### Shear modulus of crystals of space group P3m1 that contain phosphorus and selection of a candidate

For 12 crystals of space group P3m1 that contain phosphorus, the task is to find one whose shear modulus equals 33.1 GPa within 1.0 GPa, by calculating the shear modulus of single candidates in VASP with PBE. The following values of volume per atom were taken from earlier calculations on the candidates.

| candidate | volume per atom (Å³) |
|---|---|
| GaInP2 | 23.6 |
| Al3AsPN | 18.0 |
| K2Pb2SbP | 36.1 |
| In2SbP | 31.3 |
| Ga2InSbP2 | 25.7 |
| K2Sn2SbP | 34.1 |
| Al4SbAs2P | 24.4 |
| B2PN | 8.9 |
| AlGa5As5P | 23.2 |
| Li3LaSbP | 20.5 |
| Al2InAsP2 | 23.5 |
| Ga3As2P | 22.8 |

For crystals of space group P3m1 that contain phosphorus, earlier results indicate that the shear modulus is mostly lower where the volume per atom is larger. The candidates are chosen on this basis. The search begins with Al2InAsP2, giving 37.7 GPa. As the last result is too high, Al4SbAs2P, with a larger volume per atom (24.4 Å³), was calculated next and gave 36.4 GPa. Since the value was above the target, In2SbP was tried next, with a larger volume per atom of 31.3 Å³. The result was 22.1 GPa. A linear estimate from the last two points places the target near a volume per atom of 26.0 Å³. The closest remaining candidate is Ga2InSbP2, at 25.7 Å³, which yielded 33.1 GPa. This is within the tolerance of the target, so this crystal is the one sought, and the search was ended after four runs.